### Search over pressure for a target change in volume per atom in CuPd (CsCl type)

The aim is to find the pressure that brings the change in volume per atom of CuPd (CsCl type) to -7.305 %, within 0.300 %. We answer this with r2SCAN in the unnamed plane-wave code. The available settings are limited to 4, 8, 12 and 16 GPa.

We start at 8 GPa and obtain -4.065 %. Since one run alone does not reveal the direction and the value is too high, we try 4 GPa next and obtain -2.163 %. From a straight line through the two most recent runs, the target lies at roughly 14.8 GPa. At 16 GPa, the closest available setting, we find -7.300 %. The result meets the target of -7.305 % within the tolerance, so the search stops after three runs.